We seek the share of In replaced by Sc at which In2FeS4 (spinel) has a formation energy of -0.48 eV/atom, to within 0.05 eV/atom, and determine it with PBE calculations in VASP. We are restricted to the settings 0, 25, 50, 75 and 100 %, since these are the only ones for which calculations can be run.

A first calculation at 25 % yields -0.67 eV/atom. Too low, then. To learn which way the value moves, a second run is made at 75 %, yielding -1.15 eV/atom.

The last two runs, joined by a straight line, point to roughly 5 %. At 0 %, the nearest available setting, the result is -0.45 eV/atom. That is within the tolerance, and the search stops here.